Which of these 10 crystals that contain titanium has a volume per atom of 10.7 Å³, give or take 0.4 Å³? One candidate at a time, PBE calculations in VASP answer that.

For all candidates, the mean atomic mass is known beforehand:

```
candidate  structure  mean atomic mass (u)
Ti36H           C2/m                 46.60
Ti2W           P-6m2                 93.19
TiSe       NiAs type                 63.42
Na3Ti2O       P4/mmm                 30.12
Ti2O           Pn-3m                 37.24
TiNbAs6        Fm-3m                 73.79
TiTe2       P6_3/mmc                101.02
TiMoSi4         Cmmm                 42.69
TiO2              Pc                 26.62
HfTi2Ge3       P-6m2                 82.02
```

Among crystals that contain titanium, a higher mean atomic mass mostly goes with a larger volume per atom, at least in earlier results. That is a useful guide here.

1. First up is TiTe2, which gives 24.1 Å³.
2. To bring the value down, TiMoSi4 is next, as its mean atomic mass is lower (42.69 u). The result is 13.9 Å³.
3. Too high. Moving to a lower mean atomic mass, the next candidate is TiO2 at 26.62 u, giving 10.7 Å³.

With that, the search is over, since this crystal meets the target within tolerance.